This search goes through 11 crystals of space group P4/mmm to find one with a density of 5.924 g/cm³, within 0.300 g/cm³. Candidates are calculated one by one with PBE, using VASP 6.6.1. The table below lists the mean atomic mass of each candidate, which is already known.

```
candidate   mean atomic mass (u)
CoCuHg2                    130.9
LaMn2Ge2C                   67.7
Co2Cu                       60.5
TaW                        182.4
La3Al2FeO9                  44.7
CaZr2PbO6                   52.6
SrFeNO2                     37.9
ScVSn2O6                    42.9
Ba2CaSn3O9                  54.3
LiScNb2O6                   33.4
Sr2GaAgO4                   52.1
```

For crystals of space group P4/mmm, earlier results give a useful rule: when the mean atomic mass is higher, the density is mostly higher too. The choice below follows this rule.

First, Sr2GaAgO4 is calculated. The result is a density of 5.492 g/cm³. Too low. Following the rule of thumb, we pick Co2Cu, with a higher mean atomic mass of 60.5 u. The result is 7.316 g/cm³. This is too high, so the next candidate should have a lower mean atomic mass. We take CaZr2PbO6, whose mean atomic mass is 52.6 u. It gives 6.053 g/cm³. The result lies within the tolerance around the target, which makes this crystal the answer to the search.